## A search among point defects in crystals that contain indium for a chosen defect formation energy

Calculations with PBEsol in GPAW were made, one candidate at a time, to find which of 8 point defects in crystals that contain indium reached a defect formation energy of 0.43 eV, within 0.10 eV.

Before the search, the maximum shift of a host atom of every candidate was available from earlier work, and these values were tabulated as follows.

```
candidate  crystal structure                                                                         defect  max. shift of a host atom (Å)
Ti4AlInC2              P-6m2  Ti-on-In antisite, −1.5% biaxial strain in the (0001) plane, cell of 32 atoms                           0.03
GaInS3                   R32                                            Ga-on-In antisite, cell of 30 atoms                           0.12
Ga5InAs6                Pmm2                                     As vacancy (site 3 of 4), cell of 23 atoms                           0.95
InCuSeS                 Pmm2                                                   In vacancy, cell of 31 atoms                           0.29
GaInTeSe                   –                                     Se-on-Te antisite, sheet, cell of 36 atoms                           0.05
In2GeTe4                   –                                     Ge-on-In antisite, sheet, cell of 28 atoms                           0.15
InBiSe3                    –                                            In vacancy, sheet, cell of 19 atoms                           0.87
GaInAu          half-Heusler                                                   In vacancy, cell of 23 atoms                           0.10
```

The choice was guided by earlier results for point defects in crystals that contain indium, in which a larger maximum shift of a host atom mostly went with a higher defect formation energy.

1. The search began with the Ga-on-In antisite in GaInS3, which gave 0.04 eV.
2. This was too low, so a crystal with a larger maximum shift of a host atom was tried next: the In vacancy in InCuSeS, with a maximum shift of a host atom of 0.29 Å. It gave 2.58 eV.
3. Based on a linear estimate from the last two results, the target corresponded to a maximum shift of a host atom of about 0.15 Å. Next came the Ge-on-In antisite in In2GeTe4, the nearest remaining candidate (0.15 Å), which gave 0.43 eV.

With this result the crystal being looked for had been found, after three runs.